Among 11 crystals that contain yttrium, we look for a volume per atom of 10.5 Å³, within 0.6 Å³, and run PBE in SIESTA on one candidate at a time.

The following table lists the mean atomic mass, known beforehand for every candidate.

```
candidate,structure,mean atomic mass (u)
YGa2N3,Cm,45
LuYAgOs,F-43m,140
YAl2Si2,P-3m1,40
Y2SO2,P-3m1,48
YInSiGeO7,P1,38
YAlO3,Pnma,33
Y5Pt2Bi,I4/mcm,130
LuYMgO4,I4mm,50
YAl2In2N5,Cm,44
YIn3Te4,I422,118
YCd4AsO4,P4/mmm,68
```

The choice follows a trend in earlier results for crystals that contain yttrium: a higher mean atomic mass usually comes with a larger volume per atom.

We begin with YGa2N3, which gives 14.0 Å³.

Too high. The next candidate, YAlO3, has a lower mean atomic mass (33 u) and yields 10.5 Å³.

It is the crystal the search is after, so no further candidate is checked.